Using MACE with MACE-MPA-0, we search for the share of Si replaced by Ge at which the lattice parameter a of PtSi (Pnma) comes to 5.5716 Å within 0.0030 Å. The calculations are limited to a fixed set of settings, namely 0, 6.25, 12.5 and 25 %.

At 0 %, the starting point, the result is 5.5560 Å. Next came 12.5 %, which gave 5.5844 Å. It was chosen because the first run, made at the outermost setting, had produced a value that was too low, leaving only the settings on one side. From a linear estimate based on the last two runs, the target lies at about 6.9 %. Running at 6.25 %, the nearest available setting, yields 5.5711 Å. With the result inside the tolerance around the target of 5.5716 Å, the search is complete.